## Target volume per atom of Ta2Nb3C5 (Immm) and the strain along [100] under uniaxial stress that yields it

For Ta2Nb3C5 (Immm), we vary the strain along [100] under uniaxial stress until the volume per atom matches 11.121 Å³ within 0.009 Å³. All runs use r2SCAN in VASP 6.6.1. The available settings are limited to -1.5, -0.75, 0, +0.75 and +1.5 %.

At 0 %, the first calculation yields 11.207 Å³. The current value is too high. Since stretching a crystal usually gives it more volume, the next run uses -1.5 % and gives 11.116 Å³.

This satisfies the tolerance, and the search concludes. Between the runs, exactly 11.121 Å³ corresponds to roughly -1.418 %.